Sought is the pressure that brings the lattice parameter c of Th5Sb3 (P6_3/mcm) to 6.3245 Å, to within 0.0100 Å, as calculated with r2SCAN in the unnamed code. Only the following settings are available: 0, 2, 4 and 8 GPa.

The first run, at 0 GPa, gives 6.4330 Å.

Here the value is too high. It is known that pressure usually shortens the lattice parameters, so 4 GPa is chosen next. The run gives 6.3285 Å.

The search therefore ends here, after two runs, with a result close enough to 6.3245 Å.